The task is to find the share of W replaced by Mo that gives WO3 (P2_1/c) a mean nearest-neighbour distance of 1.8123 Å, to within 0.0020 Å. The mean nearest-neighbour distance is calculated with PBE+rVV10L+U in VASP. Calculations can be run only at the settings 0, 50, 75 and 100 %.

At 50 %, the calculation yields 1.7873 Å. This is too low. One run does not show which way to go, so a second run follows at 75 %. It gives 1.7746 Å. The last two runs define a straight line. It meets the target at roughly 1 %, so the next run is at 0 %. The value is 1.8113 Å. This value is close enough to the target of 1.8123 Å. No further run is needed.

The runs discussed so far are summarised in the table below, in the sequence in which they were performed.

| share replaced (%) | mean nearest-neighbour distance (Å) |
|---|---|
| 50 | 1.7873 |
| 75 | 1.7746 |
| 0 | 1.8113 |